**Minimum direct gap of CdGeP2 (I-42d) against biaxial strain in the (110) plane, aiming for a target value**

Runs with PBEsol in FLEUR are used to pin down the biaxial strain in the (110) plane at which the minimum direct gap of CdGeP2 (I-42d) equals 0.64 eV, to within 0.01 eV. The geometries used here come from an earlier relaxation with HSE06. For reference, the available settings are 0, +0.8, +1.6 and +2.4 %, and no others.

Starting at 0 %, the result is 0.77 eV. As the opening run used the end-most setting and the result was too high, the search can only go one way from here. +1.6 % gave 0.65 eV. That is within the tolerance of the target, so the search stops here after two runs.